## Which number of layers brings the band gap of SnSe2 (CdI2 type) to a set value?

At which number of layers does the band gap of SnSe2 (CdI2 type) reach 1.035 eV, within 0.010 eV? You answer this with r2SCAN+rVV10 calculations in VASP 6.6.1. Before these calculations, another method, PBE+D3(BJ), relaxed the structures. Only the settings 1, 2, 3 and 5 layers are available for runs.

The first run, at 5 layers, gives 0.786 eV. The first value is too low, and the setting behind it already lies at the edge of the range. The remaining candidates all lie on one side, and 2 layers comes next. It yields 0.927 eV. The value moved toward the target but did not reach it. You continue to 1 layer and get 1.035 eV. The value is within the tolerance, and the search ends after three runs.